Screening crystals that contain lanthanum for a chosen formation energy

The question here is which of 9 crystals that contain lanthanum has a formation energy of -3.4630 eV/atom, within 0.1000 eV/atom. We calculate the formation energy one candidate at a time with MACE-MPA-0 in MACE 0.3.16. From earlier calculations, we already know the volume per atom of each candidate:

```
candidate	volume per atom (Å³)
La3Rh3Sn2Sb (Amm2)	23.282
LaLuAl2O6 (Pmma)	10.644
NaLaZr2O6 (Cmmm)	13.939
La2Si3N4O3 (P-42_1m)	13.076
LaZnNi (P-62m)	20.014
LaNi2As2 (I4/mmm)	17.382
LaY2AlO6 (P3m1)	13.323
La2ScGaO6 (Fm-3m)	12.654
La4AlGa3O12 (R-3)	11.890
```

We can use a trend from earlier results: among crystals that contain lanthanum, the volume per atom and the formation energy mostly rise together. So when the formation energy should be higher, we pick a candidate whose volume per atom is larger.

We begin with La4AlGa3O12. The calculation gives -2.9918 eV/atom. The result exceeds the target, so a smaller volume per atom is needed. LaLuAl2O6 has 10.644 Å³ and gives -3.4332 eV/atom. That matches the target of -3.4630 eV/atom, and we can stop after two runs.